**A search among crystals that contain aluminium for a given elastic constant C44**

The study searches 12 crystals that contain aluminium for one with an elastic constant C44 of 84 GPa, within 3 GPa. We compute the elastic constant C44 for one candidate after another, using CHGNet 0.3.0 in the chgnet package.

Earlier calculations give the volume per atom of each candidate, as the table lists.

| candidate | structure | volume per atom (Å³) |
|---|---|---|
| AlP | zinc blende | 20.93 |
| LaScAlBiO6 | R3 | 12.40 |
| LaAl2 | cubic Laves | 22.48 |
| AlPt3 | Cu3Au type | 15.12 |
| DyAl2 | cubic Laves | 20.28 |
| AlIr | CsCl type | 13.72 |
| CdAl2O4 | spinel | 10.85 |
| AlAs | wurtzite | 23.55 |
| AlFe2BiO6 | R3 | 11.45 |
| La2AlFeO6 | P4/mmm | 11.66 |
| La2ScAlO6 | P4/mmm | 12.28 |
| Al2BAs3 | P3m1 | 19.85 |

The search draws on earlier results for crystals that contain aluminium, in which the elastic constant C44 is mostly lower where the volume per atom is larger.

AlP comes first and gives 9 GPa.

The result falls short of the target. We therefore pick CdAl2O4, whose volume per atom is smaller at 10.85 Å³, and obtain 85 GPa.

This crystal meets 84 GPa, and the search concludes.